Matching a desired formation energy within a set of crystals that contain bismuth

Suppose we need a crystal with a formation energy of -0.4115 eV/atom, within 0.0600 eV/atom, from a set of 11 crystals that contain bismuth. Calculations with PBEsol in VASP are done for one candidate after another.

For each candidate the mean nearest-neighbour distance is already known from earlier calculations. These values are collected below.

| candidate | structure | mean nearest-neighbour distance (Å) |
|---|---|---|
| Ge2BiSb3Te8 | Cm | 2.961 |
| Hg2BiI | P3m1 | 2.937 |
| MgBi2O6 | Cmmm | 2.081 |
| SnBiPS6 | R3 | 2.347 |
| GaBiO3 | R-3 | 2.007 |
| InAu3Bi2 | I4/mmm | 2.831 |
| CsBiS2 | R-3m | 2.990 |
| BiSbSe3 | Pnma | 2.731 |
| BiOF | R-3m | 2.330 |
| LaInRh2Bi | I4mm | 2.772 |
| Bi2P2S3 | R-3m | 2.683 |

Since earlier results for crystals that contain bismuth show that a larger mean nearest-neighbour distance mostly goes with a higher formation energy, this trend serves as a guide in the search.

Starting with Ge2BiSb3Te8, we obtain -0.0320 eV/atom. Since the result is too high, we move to LaInRh2Bi, whose mean nearest-neighbour distance of 2.772 Å is smaller. Its result is -0.4386 eV/atom. This settles the question: LaInRh2Bi gives -0.4386 eV/atom, close enough to -0.4115 eV/atom, after two runs.